**Finding the pressure at which TiNiSi (half-Heusler) reaches a target volume per atom**

The aim is to find the pressure at which TiNiSi (half-Heusler) has a volume per atom of 13.35 Å³, within 0.06 Å³. Each run is a PET-OMat-S calculation in UPET. The available settings are 0, 5, 10 and 15 GPa, and runs at any other setting are not possible.

Run 1, at 0 GPa: 14.45 Å³. The search moves to 10 GPa, because the value is too high and pressure lowers the volume per atom. At 10 GPa the result is 13.63 Å³.

A straight line through the last two runs reaches the target at about 13.4 GPa. The nearest available setting is 15 GPa, which gives 13.32 Å³. This matches the target within tolerance. Three runs in total.